How to screen crystals that contain gold for a target mean nearest-neighbour distance

This search goes through 14 crystals that contain gold to find one with a mean nearest-neighbour distance of 2.69 Å, within 0.01 Å. The mean nearest-neighbour distance is calculated with PBEsol in the unnamed plane-wave code, one candidate at a time. Before starting, here is the mean atomic mass of each candidate, which is already known.

| candidate | mean atomic mass (u) |
|---|---|
| TmInAu2 (Heusler) | 169.4 |
| La3Ag2Au2Sn4 (Imm2) | 136.5 |
| In4NiAu (P4/mmm) | 119.2 |
| TaAu2 (I4/mmm) | 191.6 |
| NiAu5Sn6 (R-3) | 146.3 |
| Hf2CuAuSi4 (P-4m2) | 91.2 |
| AuRu (WC type) | 149.0 |
| Cs4Au6S5 (P31m) | 124.9 |
| AuPtSn6Bi2 (C2) | 152.2 |
| AuSnAs (C2) | 130.2 |
| CaAu2O4 (I4_1/a) | 71.1 |
| La3Au3As4 (I-43d) | 130.7 |
| BaIn2AuGe (I4mm) | 127.3 |
| Li4CuAuSb2 (R3m) | 66.5 |

Here a trend helps: among crystals that contain gold, a higher mean atomic mass mostly goes with a larger mean nearest-neighbour distance, according to earlier results. This guides which candidate to try next.

1. As a first try, AuSnAs gives 2.54 Å.
2. That falls short, so the next candidate is AuPtSn6Bi2, with a higher mean atomic mass of 152.2 u. Its result is 2.82 Å.
3. A straight line through the last two results puts the target at a mean atomic mass of about 142.0 u. Among the crystals left, NiAu5Sn6 comes nearest (146.3 u), and it gives 2.69 Å.

That value is close enough to the target of 2.69 Å, and this crystal is the one the search was after. It took three runs.